This record follows a search through 14 films with (10-10) faces for a surface energy of 3.36 J/m², within 0.10 J/m². Each candidate is calculated in turn with PET-MAD-S 1.6, using UPET. Earlier calculations give the mean nearest-neighbour distance for every candidate, as shown in the following table.

| candidate | crystal structure | film | mean nearest-neighbour distance (Å) |
|---|---|---|---|
| MgTe(10-10) | wurtzite | 16.0 Å | 2.7572 |
| Ta2NbC3(10-10) | P-3m1 | 8.2 Å | 2.0820 |
| RbZnBr3(10-10) | P6_3/mmc | 12.7 Å | 2.7931 |
| ZnS(10-10) | wurtzite | 9.8 Å | 2.2736 |
| Zr2CN(10-10) | R-3m | 5.7 Å | 2.0972 |
| Mg2Sn(10-10) | P-62m | 4.9 Å | 2.9870 |
| ZrAlN2(10-10) | P-3m1 | 7.8 Å | 2.0572 |
| TaNb2N3(10-10) | R32 | 5.9 Å | 2.1013 |
| CsZrBr3(10-10) | P6_3/mmc | 6.9 Å | 2.9571 |
| PdTe2(10-10) | CdI2 type | 10.6 Å | 2.6775 |
| RhPb(10-10) | P6/mmm | 6.5 Å | 2.7243 |
| PtAs(10-10) | NiAs type | 6.7 Å | 2.5507 |
| Ga2InN3(10-10) | P-3m1 | 10.7 Å | 1.9424 |
| NbC(10-10) | NiAs type | 16.2 Å | 2.2222 |

In earlier results for films with (10-10) faces, the surface energy was mostly lower when the mean nearest-neighbour distance was larger. The next candidate is chosen with this in mind.

The first candidate is RhPb(10-10), whose surface energy comes out at 1.16 J/m². The value lies below the target. The next candidate, TaNb2N3(10-10), has a smaller mean nearest-neighbour distance of 2.1013 Å and yields 3.32 J/m². This crystal is the one the search was for. It took two runs to find it.